# Screening of crystals that contain indium for a specified density

This memo sets out a search among 8 crystals that contain indium for a density of 5.708 g/cm³ within 0.050 g/cm³, calculating one candidate at a time with PBE in VASP.

The candidates and their known mean atomic masses are listed below.

```
candidate             mean atomic mass (u)
In3SbO4 (P-43m)                         66
ScIn3Rh (Pm-3m)                         98
InSb (Cmcm)                            118
In2Au (antifluorite)                   142
ScInTeSe (R3m)                          92
GaIn (Cmmm)                             92
ZrZn6In3N5O5 (P1)                       49
InSe2 (P1)                              91
```

Among crystals that contain indium, a higher mean atomic mass has generally gone with a higher density in earlier results, and the search is steered accordingly. The first calculation, for ScIn3Rh, yields 6.370 g/cm³. Being too high, this points towards a lower mean atomic mass. The candidate InSe2, with a mean atomic mass of 91 u, gives 6.166 g/cm³. The last two results, joined by a straight line, point to a mean atomic mass of about 75 u. In3SbO4, with 66 u, is the closest remaining candidate and gives 3.366 g/cm³. Search closed after three runs. On the results to date and the rule used to guide the search, the required crystal should have a mean atomic mass between 66 u and 91 u. None of the candidates not yet tried falls within that range. The nearest result was that of InSe2, at 6.166 g/cm³.